Setting the volume per atom of BeTe (zinc blende) by strain along [111] under uniaxial stress

At what strain along [111] under uniaxial stress does the volume per atom of BeTe (zinc blende) reach 22.393 Å³, within 0.020 Å³? Calculations with CHGNet 0.3.0 in the chgnet package answer this. Calculations can be done for -2, -1, 0, +1 and +2 % and for no other setting.

A first calculation at 0 % gives 22.515 Å³. So far the result is too high. We know that stretching a crystal usually gives it more volume. That points to -1 %, which gives 22.388 Å³. That is within the tolerance, so no further run is needed. Total: two runs. For exactly 22.393 Å³, interpolation suggests about -0.96 %.